### Tuning the volume per atom of NaBiBr2F2 (P4mm) by biaxial strain in the (001) plane

We look for the biaxial strain in the (001) plane at which the volume per atom of NaBiBr2F2 (P4mm) reaches 19.165 Å³, within 0.020 Å³, using PBEsol in SIESTA. Any run has to use one of -1, 0, +1 and +2 %.

The first run, at +1 %, gives 19.471 Å³. Next comes 0 %, chosen because stretching a crystal usually gives it more volume and the value so far is too high. This run gives 19.316 Å³. Next, a linear estimate: about -1.0 %. The nearest available setting is -1 %, and it gives 19.169 Å³. Target reached: -1 % gives 19.169 Å³, using three runs in total.